# On the choice of pressure for a specified minimum direct gap in GaN (wurtzite)

The question is at which pressure the minimum direct gap of GaN (wurtzite) reaches 3.52 eV, within 0.02 eV. It is answered by calculations with HSE06@PBE in GPAW 26.7.0. The geometries on which these values rest were obtained by relaxation with PBEsol. At settings other than 0, 4, 8 and 12 GPa, no runs could be done.

Starting at 0 GPa, one obtains 3.21 eV. At the outermost setting the first result falls short of the target. The remaining candidates all lie on one side of it, so 4 GPa follows, with the result 3.37 eV. A linear estimate from the last two results places the target near 7.7 GPa. The run is made at 8 GPa, the closest available setting, and yields 3.53 eV. The deviation from the target is now within the tolerance, and the search is concluded.